### Locating a prescribed volume per atom within crystals that contain sulfur

This section searches 12 crystals that contain sulfur for a volume per atom of 17.39 Å³, with a tolerance of 0.40 Å³. The calculations use SevenNet-l3i5 in SevenNet 0.13.0 and proceed candidate by candidate. The candidates and their known mean atomic masses appear in the table.

<table>
<tr><th>candidate</th><th>structure</th><th>mean atomic mass (u)</th></tr>
<tr><td>TlBiSeS</td><td>P4/mmm</td><td>131.1</td></tr>
<tr><td>Ta3S4</td><td>P6_3/m</td><td>95.9</td></tr>
<tr><td>MnZnS2</td><td>P3m1</td><td>46.1</td></tr>
<tr><td>Au2S3</td><td>Fdd2</td><td>98.0</td></tr>
<tr><td>NaAlS2</td><td>P3m1</td><td>28.5</td></tr>
<tr><td>ReSnTe2S2</td><td>Imm2</td><td>104.0</td></tr>
<tr><td>MgZn2S3</td><td>I-4m2</td><td>41.9</td></tr>
<tr><td>Mg5Zn2S7</td><td>Immm</td><td>34.1</td></tr>
<tr><td>InAgS2</td><td>P-4m2</td><td>71.7</td></tr>
<tr><td>Lu2HgS4</td><td>spinel</td><td>97.0</td></tr>
<tr><td>ZrHfS3O</td><td>Amm2</td><td>63.6</td></tr>
<tr><td>Al2CS</td><td>R-3m</td><td>24.5</td></tr>
</table>

Earlier work on crystals that contain sulfur shows a common tendency. Those with the higher mean atomic mass mostly also have the larger volume per atom. The next candidate is chosen with this in mind.

1. A first calculation for Ta3S4 gives a volume per atom of 19.22 Å³.
2. The value lies above the target. A lower mean atomic mass is called for, and InAgS2, at 71.7 u, gives 25.26 Å³.
3. For InAgS2, the value moved the wrong way. So the mean atomic mass does not decide the matter alone. The search proceeds. Since the value is too high, the next candidate should have a lower mean atomic mass. For Al2CS (24.5 u), the result is 12.59 Å³.
4. By a linear estimate from the last two results, the target corresponds to a mean atomic mass near 42.4 u. The closest remaining candidate is MgZn2S3 (41.9 u), which yields 21.16 Å³.
5. The last two results define a straight line. It reaches the target at a mean atomic mass of roughly 34.2 u, so Mg5Zn2S7, at 34.1 u, is next. Its value is 17.61 Å³.

This value is close enough to the target of 17.39 Å³. The search among the crystals ends here.